This search looked for a crystal among 12 single layers that contain chlorine whose ionisation energy was 5.2 eV to within 0.1 eV. Each candidate was calculated separately with PBEsol in VASP 6.6.1. Earlier calculations had already given band gap for every candidate. These values are listed below.

| candidate | band gap (eV) |
|---|---|
| InCl | 2.63 |
| ZnCdCl4 | 4.12 |
| Hg3SiPb2Cl18 | 1.34 |
| MgNiCl4 | 1.14 |
| SbCl3 | 2.78 |
| LaClO | 4.21 |
| GaCl3 | 3.97 |
| CaCdCl4 | 4.13 |
| MnCdBr2Cl2 | 1.80 |
| InClO | 2.74 |
| In2PICl2 | 0.15 |
| TiCdBr3Cl3 | 1.65 |

Among single layers that contain chlorine, a larger band gap had mostly gone with a higher ionisation energy in earlier results, and the choice was guided by this.

For the first candidate, SbCl3, the calculated ionisation energy was 7.1 eV.

To bring the value down toward the target, MgNiCl4 was taken next for its smaller band gap of 1.14 eV. The result was 6.7 eV.

Since the last result exceeded the target, In2PICl2 was tried next, as its band gap of 0.15 eV was smaller. It gave 5.2 eV.

This crystal was accepted as the one sought, which ended the search.